Finding the shear strain between [001] and [110] at which MgO (rock salt) reaches a wanted band gap

We look for the shear strain between [001] and [110] at which MgO (rock salt) has a band gap of 4.09 eV (to within 0.01 eV), using PBE+D4 in CP2K. Runs can be performed at 0, +2.25, +4.5 and +6.75 %, but not at any intermediate setting.

Our first run is at 0 % and gives 4.39 eV. Starting from an extreme setting, the first result came out too high. This leaves the settings on one side only, and the next run, with +4.5 %, yields 4.20 eV.

By a linear estimate the target lies near +7.1 %. The nearest setting we can use is +6.75 %, which gives 4.09 eV. This lies within the tolerance, which completes the search.